We searched 17 crystals that contain sulfur for a crystal whose transverse speed of sound equals 3.48 km/s to within 0.09 km/s, calculating one candidate at a time with PET-OMAD-S in UPET. The search was guided by the known mean atomic mass of each candidate, given in the table below.

| candidate | structure | mean atomic mass (u) |
|---|---|---|
| Hg2TeS | R3m | 140.21 |
| GeSnSeS | R3m | 75.59 |
| Ge2SeS | P4/mmm | 64.07 |
| LaSc2S4I | P4/mmm | 60.50 |
| Pb4Te3S | Pm-3m | 155.46 |
| ZnS | P6_3mc | 48.72 |
| In2S3 | R-3c | 65.16 |
| Pt2TeS | Fmmm | 137.46 |
| ZnBeS2 | P3m1 | 34.63 |
| Na2Nb3TeS6 | P-62m | 53.72 |
| Zn2SeS | R3m | 60.45 |
| Sn4S5 | I4/m | 70.57 |
| Zn4Te3S | P-43m | 84.55 |
| Sr3CaS4 | Pm-3m | 53.90 |
| ZnWS4 | P2/c | 62.91 |
| Sc2GeS4 | Cccm | 41.54 |
| NaLi3S2 | Pn-3m | 17.99 |

Candidates were selected using the trend found earlier for crystals that contain sulfur: a higher mean atomic mass mostly came with a lower transverse speed of sound.

The first candidate was Pb4Te3S, for which the transverse speed of sound came out as 1.62 km/s. The value was below the target. A crystal with a lower mean atomic mass, Sr3CaS4 at 53.90 u, was calculated next and yielded 3.11 km/s. According to a linear estimate, the target corresponded to a mean atomic mass of about 28.68 u. The next candidate was ZnBeS2 (34.63 u), which gave 3.64 km/s. A straight line through the last two results placed the target at a mean atomic mass of about 40.45 u. Of the remaining candidates, Sc2GeS4 came closest (41.54 u) and gave 3.49 km/s. This crystal was therefore the one sought, and the search ended.